# Crystals that contain chlorine: identification of a crystal with a specified longitudinal speed of sound

One candidate at a time, PBEsol calculations in the unnamed plane-wave code are used to find which of 10 crystals that contain chlorine reaches a longitudinal speed of sound of 2.28 km/s, to within 0.05 km/s. Known mean atomic masses of the candidates:

| candidate | structure | mean atomic mass (u) |
|---|---|---|
| Rb3Mo2Cl9 | P6_3/mmc | 54.81 |
| MnH4Cl2O2 | C2/m | 17.99 |
| Na3ClF2 | C2/c | 23.74 |
| Cs4BrCl3 | Im-3m | 89.74 |
| CsRbSnCl6 | F-43m | 61.09 |
| Rb2WCl6 | Fm-3m | 63.05 |
| Cs2WCl6 | Fm-3m | 73.60 |
| Cd2SbCl | R3m | 95.51 |
| Cs2SnCl6 | Fm-3m | 66.36 |
| K2WCl6 | Fm-3m | 52.75 |

Previous results show that, for crystals that contain chlorine, the mean atomic masses and longitudinal speeds of sound mostly move in opposite directions: a higher mean atomic mass goes with a lower longitudinal speed of sound. The choice was made accordingly.

First run, Rb3Mo2Cl9: longitudinal speed of sound 2.51 km/s.

The value exceeds the target. A higher mean atomic mass is chosen, that of Rb2WCl6 (63.05 u), giving 2.50 km/s.

To bring the value down, Cs2SnCl6 is calculated (mean atomic mass 66.36 u, higher): 2.30 km/s.

This result meets the target of 2.28 km/s, so the crystal sought has been found, after three runs.